### Finding the biaxial strain in the (0001) plane at which Ti3Co3Si2Ge (P-6) reaches a target strain normal to the plane

This section asks which biaxial strain in the (0001) plane gives Ti3Co3Si2Ge (P-6) a strain normal to the plane of 1.3 %, within 0.2 %, and answers it with PBEsol calculations in VASP. Calculations can be done at -2, -1, +1 and +2 % and at no other setting.

Starting at +2 %, the result is -2.4 %. It is known that a crystal that is stretched in a plane usually gets thinner across it. With the current value too low, the search continues at -1 %, which yields 1.0 %. The last change went the right way without reaching the target. Continuing to -2 % gives 1.9 %. No available setting meets the target. The target of 1.3 % falls between the results of the neighbours -2 % and -1 %, neither of which is close enough, and the nearer one is -1 % at 1.0 %. Linear interpolation places the target at about -1.3 %.